Here we want to know what thickness of a film with (110) faces brings the minimum direct gap of AlAs (zinc blende) to 2.169 eV, within a tolerance of 0.030 eV. Each step is a calculation with PBEsol using SIESTA. Keep in mind that runs can only be done at the following settings: 4, 8, 12 and 16.1 Å.

As a first run, we take 8 Å. This gives 1.601 eV.

This value is below the target, and one point alone does not show the direction to move. A second run at 12 Å gives 1.545 eV.

This step went in the wrong direction. Turning around, we run at 4 Å and get 2.153 eV.

Here the result matches the target of 2.169 eV within the tolerance, and the search ends.